We want the mean nearest-neighbour distance of RbGaCuAs2 (P-4m2) to come to 2.6213 Å, give or take 0.0050 Å, by changing the pressure. Each run is a calculation with PET-MAD-S 1.6 in UPET 0.3.1. Only the following settings are available for runs: 0, 2, 4, 6 and 8 GPa.

Starting at 0 GPa, we find 2.6772 Å. The value so far is too high. Since pressure usually brings the atoms closer together, the next setting should be 2 GPa. The run at 2 GPa gives 2.6468 Å. From a straight line through the last two points we estimate 3.7 GPa. The closest setting available is 4 GPa, giving 2.6225 Å. The value falls within the tolerance, so no further runs are needed. In all, the search took three runs.